### Selecting from crystals that contain potassium by isotopically pure lattice thermal conductivity at 300 K

Using VASP with PBEsol, we screen 14 crystals that contain potassium one by one for an isotopically pure lattice thermal conductivity at 300 K of 4.94 W/(m K) within 0.10 W/(m K). From earlier calculations, the candidates have the following Debye temperatures:

| candidate | structure | elastic Debye temperature (K) |
|---|---|---|
| KNaTe | P4/nmm | 182.3 |
| K2HgO2 | I4/mmm | 215.7 |
| KMgBi | P4/nmm | 177.1 |
| KInTe2 | I4/mcm | 155.8 |
| KLiZnTe2 | I-4m2 | 175.1 |
| KLiS | P4/nmm | 365.1 |
| K2S | antifluorite | 240.9 |
| K4BeP2 | R-3m | 238.5 |
| K2MgF4 | I4/mmm | 421.1 |
| KMgP | P4/nmm | 361.2 |
| KSnSb | P6_3mc | 176.8 |
| K3IO | Pm-3m | 235.0 |
| KLaS2 | R-3m | 281.4 |
| KAlC2O6 | R-3 | 548.9 |

The choice is guided by earlier results for crystals that contain potassium: those with a higher Debye temperature mostly have a higher isotopically pure lattice thermal conductivity at 300 K.

First, K2S is calculated: 3.76 W/(m K). Too low. A higher Debye temperature is needed, so KMgP (Debye temperature 361.2 K) is calculated, giving 4.23 W/(m K). The linear estimate is a Debye temperature of about 542.9 K. KAlC2O6, whose Debye temperature is 548.9 K, comes nearest and gives 4.90 W/(m K). The search stops here: this is the crystal sought.